**ZrAl (P4/mmm): the strain along [001] under uniaxial stress that gives the wanted transverse strain**

The aim is a transverse strain of 0.538 % for ZrAl (P4/mmm), within 0.050 %. The strain along [001] under uniaxial stress required is searched for with vdW-DF-C09 in SIESTA. No settings other than -1.6, -0.8, +0.8 and +1.6 % were considered in the runs.

The first calculation, at -0.8 %, results in 0.260 %. The result is too low, and a crystal that is stretched in one direction usually shrinks across it. The next setting is therefore -1.6 %, for which 0.513 % is obtained. This is within the tolerance, and the search is ended.